Searching among crystals that contain copper for a target maximum zone-centre phonon frequency without LO shift

Which of 10 crystals that contain copper has a maximum zone-centre phonon frequency without LO shift of 317 cm⁻¹, to within 10 cm⁻¹? To answer this, the maximum zone-centre phonon frequency without LO shift is calculated with MACE-MPA-0 in MACE for one candidate at a time. Earlier calculations provide the mean nearest-neighbour distance for every candidate, as given in the following table.

```
candidate     structure  mean nearest-neighbour distance (Å)
Na3Cu3P2           Pmmm                                 2.47
CuIr               Cmmm                                 2.60
GaCu3        Cu3Au type                                 2.62
Cu2Ag3PdSn2         R3m                                 2.80
GaCuO2             P3m1                                 1.91
CoCu2Ag            Pmmm                                 2.56
NiCuAgSn         P2_1/m                                 2.61
Fe3NiCuPt            Pm                                 2.55
Al2CoCu             R3m                                 2.51
YTaCu2Si4          P4mm                                 2.53
```

Earlier results for crystals that contain copper show that those with a larger mean nearest-neighbour distance mostly have a lower maximum zone-centre phonon frequency without LO shift, and this guides the choice of candidates.

The first calculation, for Cu2Ag3PdSn2, gives a maximum zone-centre phonon frequency without LO shift of 155 cm⁻¹.

Being too low, this value points to a crystal with a smaller mean nearest-neighbour distance. YTaCu2Si4, with 2.53 Å, is calculated next and gives 325 cm⁻¹.

This crystal thus satisfies the criterion, and the search ends here.